Rh (fcc): the pressure that gives a chosen volume per atom

For Rh (fcc), the pressure is sought at which the volume per atom equals 13.131 Å³ to within 0.020 Å³. The runs use LDA in Quantum ESPRESSO. Calculations can be done at 0, 3, 6 and 12 GPa and at no other setting.

At 6 GPa, the first run gives 13.021 Å³. It is known that pressure lowers the volume per atom. With the current value too low, the search continues at 3 GPa, which yields 13.136 Å³. With this value the target of 13.131 Å³ is met, and no further run is needed.